Which of the 8 crystals that contain lanthanum has a maximum zone-centre phonon frequency without LO shift of 185.2 cm⁻¹? A result within 20.0 cm⁻¹ is accepted, and the maximum zone-centre phonon frequency without LO shift is obtained for each candidate separately from PET-OMat-S calculations in UPET 0.3.1.

The table below lists the bulk modulus of the candidates, taken from earlier calculations.

| candidate | bulk modulus (GPa) |
|---|---|
| La2ZnPt (P4/mmm) | 58.10 |
| LaLuFe4 (F-43m) | 75.65 |
| La2ScTiO6 (Pm) | 91.27 |
| LaMn4Zn8 (I4/mmm) | 25.81 |
| La2CuRuSb4 (P-4m2) | 64.32 |
| LaMnCo (Imma) | 61.82 |
| La3ScAl2O9 (P4/mmm) | 177.34 |
| LaTiSO2 (P4/mmm) | 134.89 |

Earlier results for crystals that contain lanthanum show that those with a higher bulk modulus mostly have a higher maximum zone-centre phonon frequency without LO shift. This is used to guide the choice of the next candidate.

The first candidate is La2ZnPt, and its maximum zone-centre phonon frequency without LO shift is found to be 116.8 cm⁻¹. A value below the target calls for a crystal with a higher bulk modulus. The choice falls on LaLuFe4 (75.65 GPa), which yields 210.8 cm⁻¹. The linear estimate from the last two results is a bulk modulus of about 70.87 GPa. Since La2CuRuSb4, at 64.32 GPa, is the closest candidate remaining, it is calculated next, giving 193.2 cm⁻¹. Since the target of 185.2 cm⁻¹ is met within the tolerance, this crystal is taken as the answer.